Calculations with PBE+D4 in CP2K 2026.2 are carried out on 9 films that contain oxygen, one at a time, to find one with an ionisation energy of 4.051 eV, within 0.080 eV. Earlier calculations provide the band gap for every candidate, as summarised in the following table.

```
candidate,crystal structure,film,band gap (eV)
Li2In2S3O(11-20),–,"8 Å, O at the surface",2.281
SiO2(001),rutile,6.7 Å,2.335
MgO(11-20),P6_3/mmc,5.2 Å,2.859
CaSO4(110),F-43m,6.0 Å,5.011
Al2O3(0001),R-3c,8.7 Å,5.040
KBrO3(11-20),R3m,14.8 Å,3.593
ZnO(10-10),–,"8 Å, O at the surface",1.001
Bi2TeO2(101),I4/mmm,11.5 Å,0.535
Bi2SeO2(101),I4/mmm,3.7 Å,1.665
```

In earlier results for films that contain oxygen, those with a larger band gap have mostly shown a higher ionisation energy. The search makes use of this relation when selecting candidates. For SiO2(001), the first crystal considered, the calculation gives 7.027 eV. As the result is too high, a candidate with a smaller band gap is taken next. For Bi2TeO2(101) (0.535 eV), the calculation gives 4.023 eV. The value agrees with the target of 4.051 eV within the tolerance, so this crystal is the one being looked for.